Finding a wanted maximum zone-centre phonon frequency without LO shift among crystals of space group P4/mmm

Here we go through 9 crystals of space group P4/mmm, calculating the maximum zone-centre phonon frequency without LO shift of one at a time with PBEsol in GPAW, until one reaches 676.80 cm⁻¹ within 20.00 cm⁻¹.

Here are the bulk moduli of the candidates, from calculations done before.

```
candidate  bulk modulus (GPa)
ScAlN2                  228.2
TaNbGa6                 143.3
HgPbTe2                  46.7
Al2NiRu                 191.7
Tl2BrF                   23.8
MgPd                    107.0
Hf2TaNbC4               293.2
Ru2SiGe                 256.4
SbSe3                    75.1
```

The choice is guided by a trend seen in earlier results for crystals of space group P4/mmm: a higher bulk modulus mostly means a higher maximum zone-centre phonon frequency without LO shift.

For Tl2BrF, the first candidate, the maximum zone-centre phonon frequency without LO shift is 94.23 cm⁻¹. Since the value is too low, we move to Hf2TaNbC4, which has a higher bulk modulus (293.2 GPa). The result is 674.49 cm⁻¹. This is the crystal we were after, which ends the search after two runs.